This section searches 8 crystals of space group R3m for one whose Debye temperature equals 490.4 K, allowing a deviation of 9.0 K. Each candidate is calculated separately in Quantum ESPRESSO 7.5 with LDA.

Previous calculations have established the mean nearest-neighbour distance of each candidate. The table below presents these values.

```
candidate  mean nearest-neighbour distance (Å)
BaTiO3                                  2.0601
Al2SbAs                                 2.4960
MgHgS2                                  2.4484
AlB3As2P2                               2.0260
BeHgS2                                  2.1709
Al4AsP3                                 2.3609
KNbO3                                   2.0702
BaTiS3                                  2.4879
```

Earlier results for crystals of space group R3m show that those with a larger mean nearest-neighbour distance mostly have a lower Debye temperature. This tendency guides the choice of candidates here.

1. The first candidate is Al2SbAs, with a Debye temperature of 328.1 K.
2. To raise the result, a candidate with a smaller mean nearest-neighbour distance is selected, namely Al4AsP3 (2.3609 Å). It yields 491.2 K.

This crystal is therefore the one that was sought, and the search ends after two runs.